Goal: among 11 sheets that contain oxygen, one with an electron affinity of 6.02 eV, within 0.20 eV. The electron affinity is calculated per candidate with PBE+D3(BJ) in Quantum ESPRESSO 7.5. The following table gives the band gap of the candidates, taken from earlier calculations.

```
candidate	form	band gap (eV)
LaIO	single layer	3.5
CuAuO4F2	2 layers	1.1
SrBi2O4	2 layers	2.5
SnO2	parallel, O over a deeper O	2.3
Bi2S2O	2 layers	0.7
CdBiClO2	2 layers	3.0
LaBiS2O	2 layers	0.7
Na2SnH6O6	2 layers	3.7
Hg3B2O6	2 layers	3.1
BiIO	2 layers	1.6
HgSO4	2 layers	1.9
```

Earlier results for sheets that contain oxygen suggest a rule. Those with a larger band gap mostly show a smaller electron affinity, and this steers the choice. Starting with Hg3B2O6, we get 3.54 eV. The value is too low. CuAuO4F2, with a smaller band gap of 1.1 eV, comes next and gives 5.94 eV. The result matches the target of 6.02 eV, so this is the crystal sought. The search ends after two runs.